This search seeks the biaxial strain in the (0001) plane for which Zn2CdHgS4 (P3m1) has a density of 5.27 g/cm³, with a tolerance of 0.01 g/cm³. Each run is a PBE calculation performed in VASP 6.6.1. Calculations are available only at the following settings: -3, -2, -1 and 0 %.

The initial setting is 0 %. This gives 5.11 g/cm³. The result up to this point is too low. Given that stretching a crystal usually lowers its density, the setting −1 % is examined next. It gives 5.17 g/cm³. The last two results, joined by a straight line, point to about −2.7 %. Calculation at the nearest available setting, −3 %, returns 5.31 g/cm³. A linear estimate from the last two runs places the target near −2.4 %. The closest setting available is −2 %, which yields 5.24 g/cm³. Although 5.27 g/cm³ lies between the results for −3 % and −2 %, which are adjacent among the available settings, neither result falls within the tolerance. Of the two, −2 % comes closest, with 5.24 g/cm³. Interpolating linearly gives an estimate of about −2.4 %.

The complete set of runs, arranged in the order in which they were made, is given in the table below.

```
strain (%)  density (g/cm³)
0                      5.11
−1                     5.17
−3                     5.31
−2                     5.24
```